The goal is a crystal with a band gap of 2.3 eV, within 0.2 eV. The candidates are 13 crystals of space group P6_3mc that contain nitrogen. We compute them one after another with HSE06@PBE in GPAW 26.7.0. The crystal structures were relaxed beforehand with PBEsol. For guidance, the known mean atomic mass of each candidate appears below.

\begin{tabular}{lr}
\hline
candidate & mean atomic mass (u) \\
\hline
In2BN3 & 47.08 \\
Al5C3N & 20.55 \\
GaInN2 & 53.14 \\
AlB3N4 & 14.43 \\
Al2InN3 & 35.13 \\
B4P3N & 18.77 \\
NaSnN & 51.90 \\
Al3InN4 & 31.47 \\
Al3BN4 & 18.47 \\
Ga5C3N & 44.30 \\
AlGa2N3 & 34.74 \\
Al2GaN3 & 27.62 \\
Al2BN3 & 17.80 \\
\hline
\end{tabular}

Among crystals of space group P6_3mc that contain nitrogen, those with a higher mean atomic mass mostly have a smaller band gap, according to earlier results. The search uses this trend.

1. We compute Al3InN4 first and obtain 3.9 eV.
2. The value lies above the target, so we move to a higher mean atomic mass. Ga5C3N has 44.30 u and gives 1.3 eV.
3. Fitting a straight line to the last two results gives a mean atomic mass of about 39.37 u. Of the candidates left, Al2InN3 lies closest with 35.13 u. The calculation returns 2.4 eV.

With this result inside the tolerance, the search identifies this crystal and stops.